A crystal with a wanted work function among films that contain tin

Among 15 films that contain tin, we search for one with a work function of 3.5 eV within 0.1 eV, calculating each candidate separately with PBEsol in Quantum ESPRESSO.

For each candidate, the mean nearest-neighbour distance from earlier calculations is listed here.

| candidate | crystal structure | film | mean nearest-neighbour distance (Å) |
|---|---|---|---|
| Ba2Sn(010) | Pnma | 8.3 Å | 3.378 |
| In3Sn2(001) | – | 11 Å, Sn at the surface | 3.262 |
| CdCu2SnO4(010) | C2/m | 4.9 Å | 1.883 |
| CuAuSn2(010) | Imm2 | 5.2 Å | 2.636 |
| CdNiSn2(10-10) | P-3m1 | 14.6 Å | 2.612 |
| KSnAs(10-10) | P6_3mc | 14.2 Å | 2.874 |
| Fe3Sn(0001) | P6_3/mmc | 4.3 Å | 2.455 |
| CaMnSn(100) | P4/nmm | 11.1 Å | 2.809 |
| Sn5Se4S(11-20) | R-3m | 6.3 Å | 2.730 |
| CuSn4(110) | Ccce | 11.1 Å | 2.656 |
| Ti3Sn(001) | Cmcm | 4.7 Å | 2.705 |
| SrScSi2Sn2(010) | Amm2 | 4.2 Å | 2.815 |
| Ag2Pt3Sn4(111) | – | 11 Å, Ag at the surface | 2.667 |
| Ni6Cu2AuSn3(10-10) | P-3m1 | 3.6 Å | 2.417 |
| Ni2AuSn(110) | Heusler | 8.6 Å | 2.591 |

Earlier results for films that contain tin show that those with a larger mean nearest-neighbour distance mostly have a smaller work function. This guides the choice of the next candidate.

A first calculation on Ni6Cu2AuSn3(10-10) returns 4.5 eV. Too high, then. Next is KSnAs(10-10), whose mean nearest-neighbour distance of 2.874 Å is larger, and it yields 3.5 eV. The search ends with KSnAs(10-10) at 3.5 eV, after two runs.